NbMoN2 (R-3m) and pressure: a step-by-step search for a wanted Fermi velocity

In this example we want to find the pressure at which the Fermi velocity of NbMoN2 (R-3m) comes to 5.408 ×10⁵ m/s, within 0.010 ×10⁵ m/s. We answer this with calculations using r2SCAN in VASP. Only 0, 3, 6, 9 and 12 GPa are available as settings for the runs, and any answer must be chosen from among them.

Our first calculation, at 0 GPa, yields 5.274 ×10⁵ m/s. Since the first run sat at the edge of the available settings and its value was too low, all remaining candidates lie on one side. Of these, 3 GPa comes next, and it gives 5.342 ×10⁵ m/s. From a linear estimate based on the latest two runs, the target should be reached at about 5.9 GPa. We choose 6 GPa as the nearest setting and obtain 5.408 ×10⁵ m/s. That result is close enough to the target, 5.408 ×10⁵ m/s, and the search ends after three runs.